# Strain along [0001] under uniaxial stress as a means of setting the uniaxial stress of Mg2TiGeO6 (R3)

For Mg2TiGeO6 (R3), the question is which strain along [0001] under uniaxial stress brings the uniaxial stress to −1.2 GPa, within 0.2 GPa. This is answered by calculations with MACE-MPA-0+D3(BJ) in MACE. Runs are limited to -1, -0.5, +0.5 and +1 %, and no intermediate settings are available.

We begin at −1 %, which gives −2.5 GPa.

Physically, more stretching needs more tensile stress. As the value so far is too low, the next run was made with −0.5 %, which yields −1.2 GPa.

The target value is thus reached within the tolerance, and the search ends at this point.